**BeF2 (P3_121): matching a target volume per atom by varying the biaxial strain in the (0001) plane**

The task was to set the biaxial strain in the (0001) plane so that BeF2 (P3_121) had a volume per atom of 11.876 Å³, within 0.020 Å³. Calculations with MACE-MPA-0+D3(BJ) in MACE answered it. Runs were possible only at -0.75, 0, +0.75 and +1.5 %.

We started at 0 %. The result was 11.748 Å³.

The current value was too low. The next step followed from the fact that stretching a crystal usually gives it more volume. We chose +1.5 %. It gave 12.009 Å³.

A straight line through the last two runs reached the target at about +0.74 %. The nearest available setting was +0.75 %. It gave 11.880 Å³.

That met the tolerance. The search was over after three runs.